Which of 13 crystals of four elements has a longitudinal speed of sound of 3.850 km/s, within 0.080 km/s? The longitudinal speed of sound is calculated for one candidate at a time with MACE-MPA-0 in MACE. Known values of mean atomic mass for the candidates are as follows.

```
candidate    structure  mean atomic mass (u)
Ti4Pt4Si3Ge      P-43m                 94.06
Sc2TaNbO8           P2                 40.98
Ta3NbN4O4           Cm                 62.98
ScInCdO4          Imma                 48.03
TaNb2CN2          P3m1                 67.80
LaYNb2O8            C2                 45.13
AlGa2InSb4         R3m                 96.04
HfNb2MnP2       Pmn2_1                 80.20
LaMgPO            R-3m                 52.55
Ni2PdRuGe4          Pm                 76.92
HfNbAl4C6         C2/m                 37.62
Co2Ni4PdPt        Pmmm                 81.77
Ni3IrSi2Ge2         Pm                 71.22
```

Candidates are selected according to a trend among crystals of four elements: earlier results show that a higher mean atomic mass mostly goes with a lower longitudinal speed of sound.

1. Starting with Ta3NbN4O4, the result is 6.153 km/s.
2. Too high, so the search turns to a higher mean atomic mass, choosing AlGa2InSb4 (96.04 u), which gives 3.905 km/s.

It is thus the crystal sought, found after two runs.